### Finding the biaxial strain in its plane that gives Pt2Se3S (single layer) a target minimum direct gap

Aim: find the biaxial strain in its plane at which Pt2Se3S (single layer) has a minimum direct gap of 1.47 eV, within 0.02 eV, using PBEsol in VASP 6.6.1. Settings are limited to 0, +1.2, +2.4 and +4.8 %.

The first run, at 0 %, gives 1.56 eV.

Because the first run already sits at the end of the available range and its result is too high, the search continues on the one remaining side with +1.2 %, which yields 1.46 eV. The target, 1.47 eV, is reached within tolerance, so the search ends here after two runs.